Target for this search: a density of 2.570 g/cm³, within 0.200 g/cm³, among 8 crystals of space group P4/mmm. Candidates are calculated in turn with PBE in VASP. Known values of mean atomic mass for the candidates are collected below.

<table>
<tr><th>candidate</th><th>mean atomic mass (u)</th></tr>
<tr><td>Hf2Si3</td><td>88.25</td></tr>
<tr><td>SrCaLi2P2</td><td>33.92</td></tr>
<tr><td>ScAl2P3</td><td>31.97</td></tr>
<tr><td>Ta2Si4B</td><td>69.29</td></tr>
<tr><td>TiPd3Ge</td><td>87.95</td></tr>
<tr><td>SnBr4Cl</td><td>78.96</td></tr>
<tr><td>PtReB</td><td>130.70</td></tr>
<tr><td>GaCuSe2</td><td>72.80</td></tr>
</table>

The choice of candidates draws on earlier results for crystals of space group P4/mmm, in which those with a higher mean atomic mass mostly show a higher density.

A first calculation on Ta2Si4B yields 6.898 g/cm³.

Since the result is too high, SrCaLi2P2 is chosen next for its lower mean atomic mass of 33.92 u, and it gives 2.572 g/cm³.

Here the result is within the tolerance around the target 2.570 g/cm³, so this is the crystal sought.